The question addressed is at which thickness of a film with (11-20) faces the mean nearest-neighbour distance of NaAlSeS (R3m) comes to 2.481 Å, within 0.003 Å. It is answered with PET-OMAD-S calculations in UPET 0.3.1. The available settings are limited to 5.4, 9, 12.6 and 16.2 Å.

The search is started at 9 Å, where 2.456 Å is obtained. The value falls short of the target. Since the direction is not known from a single run, a second run is made at 5.4 Å, giving 2.439 Å. The direction of the last step was incorrect. A run on the opposite side, at 12.6 Å, gives 2.479 Å. This is within the tolerance, and the search ends after three runs.

The table below lists every run described above, in the order performed.

```
thickness (Å)  mean nearest-neighbour distance (Å)
9                                            2.456
5.4                                          2.439
12.6                                         2.479
```